Calculations with SevenNet-l3i5 in SevenNet 0.13.0, made one candidate at a time, are used to find which of 10 crystals of space group P6/mmm reaches a maximum zone-centre phonon frequency without LO shift of 165.78 cm⁻¹, within 10.00 cm⁻¹.

Earlier calculations already give the volume per atom of each candidate, as the table below shows.

| candidate | volume per atom (Å³) |
|---|---|
| MgCo6Si6 | 11.977 |
| ZrRu3B2 | 12.811 |
| PtPb | 24.131 |
| Zr | 22.924 |
| RhPb | 21.711 |
| TiAl6Co6 | 12.751 |
| Ni3Sn2Sb | 17.906 |
| LaFe3Si2 | 14.698 |
| NaLaPd10 | 18.701 |
| SrHfCu10 | 14.831 |

For crystals of space group P6/mmm, past results indicate that the volume per atom and the maximum zone-centre phonon frequency without LO shift tend to move in opposite directions. A larger volume per atom therefore points to a lower maximum zone-centre phonon frequency without LO shift, which informs the next choice.

We start with RhPb, which gives 193.43 cm⁻¹. Too high, so we turn to a larger volume per atom, choosing Zr (22.924 Å³), which gives 163.18 cm⁻¹. This is the crystal being sought, so the search ends here.